Calculations with PW91 in GPAW 26.7.0 are run on one candidate at a time to find which of 10 crystals of the WC type has a density of 10.45 g/cm³, within 0.40 g/cm³.

Each candidate's mean atomic mass is known in advance:

```
candidate,mean atomic mass (u)
FeNi,57.27
MgCd,68.36
NiCu,61.12
ZnCd,88.89
CoCu,61.24
WN,98.92
GaP,50.35
MoN,54.98
NbN,53.46
TaN,97.48
```

The choice is guided by earlier results for crystals of the WC type: where the mean atomic mass is higher, the density is mostly higher too.

The search starts with MgCd, which gives 5.16 g/cm³. As the value is below the target, TaN is chosen next for its higher mean atomic mass of 97.48 u. It yields 14.82 g/cm³. A straight line through the last two results puts the target at a mean atomic mass of about 84.31 u. Of those left, ZnCd comes nearest (88.89 u) and gives 7.73 g/cm³. Search closed without a match. On the results so far and the rule guiding the search, the wanted crystal should have a mean atomic mass between 88.89 u and 97.48 u, but none of the untried candidates falls within that range. The nearest result was that of ZnCd, at 7.73 g/cm³.